For CuSbS2 (R3m), the mean nearest-neighbour distance should reach 2.34 Å, give or take 0.01 Å. The setting varied is the pressure, and each run uses PBEsol in VASP 6.6.1. Runs are available only at the following settings: 0, 2, 4 and 8 GPa.

The first run, at 2 GPa, gives 2.32 Å.

Going to 0 GPa is the natural next step, because the value is too low and pressure usually brings the atoms closer together. The run at 0 GPa gives 2.34 Å. So the answer is 0 GPa, which gives 2.34 Å. It took two runs to get there.